Among 10 crystals of space group Cm that contain phosphorus, we looked for one with a formation energy of −0.35 eV/atom, allowing 0.01 eV/atom, and evaluated the candidates one by one with MACE-MPA-0 in MACE.

For each candidate the volume per atom is already known from earlier calculations:

| candidate | volume per atom (Å³) |
|---|---|
| Al4In2As5P | 24.81 |
| Al4Sb2AsP | 25.47 |
| YAl3P2N2 | 16.82 |
| Al5GaAs5P | 22.93 |
| Al2Ga2SbAs2P | 24.20 |
| Ag10P2S8I3Cl | 24.74 |
| AlGa7As7P | 23.32 |
| GaAlP2 | 20.93 |
| Ga3BiSbP | 27.21 |
| Al6SbAs3P2 | 23.26 |

Earlier results for crystals of space group Cm that contain phosphorus show that those with a larger volume per atom mostly have a higher formation energy, which guides the choice among these candidates.

1. The first candidate is GaAlP2, whose formation energy comes out as −0.52 eV/atom.
2. Since the result is too low, we chose Al6SbAs3P2, whose volume per atom is larger at 23.26 Å³, and obtained −0.46 eV/atom.
3. The value is below the target, and the next candidate therefore has a larger volume per atom. For Ag10P2S8I3Cl, with 24.74 Å³, the result is −0.24 eV/atom.
4. Joining the last two results by a straight line suggests a volume per atom of roughly 24.00 Å³. The closest remaining candidate is Al2Ga2SbAs2P, at 24.20 Å³, which yields −0.35 eV/atom.

This lies within the tolerance around the target of −0.35 eV/atom, so this crystal is the one sought, found after four runs.